## Target elastic constant C11 among crystals of space group R3m that contain arsenic

Task: find which of 8 crystals of space group R3m that contain arsenic has an elastic constant C11 of 150 GPa within 3 GPa, calculating the elastic constant C11 with SevenNet-l3i5 in SevenNet for one candidate at a time. Each candidate's mean nearest-neighbour distance, taken from earlier calculations, is listed below.

| candidate | mean nearest-neighbour distance (Å) |
|---|---|
| Al4Sb2AsP | 2.5257 |
| Ga5As2P3 | 2.3994 |
| In5As2P3 | 2.5976 |
| GaInAsN | 2.1569 |
| CdGeAsP | 2.4359 |
| Al3InSb3As | 2.6505 |
| B4SbAs5 | 2.1488 |
| Al5As2P3 | 2.3958 |

Earlier results for crystals of space group R3m that contain arsenic show that those with a larger mean nearest-neighbour distance mostly have a lower elastic constant C11. This guides the choice.

The first run, for Al4Sb2AsP, gives 91 GPa. Below the target, so a smaller mean nearest-neighbour distance is needed: GaInAsN, at 2.1569 Å, gives 115 GPa. Too low, hence B4SbAs5, with mean nearest-neighbour distance 2.1488 Å, which is smaller. It gives 151 GPa. This crystal is therefore the answer, found after three runs.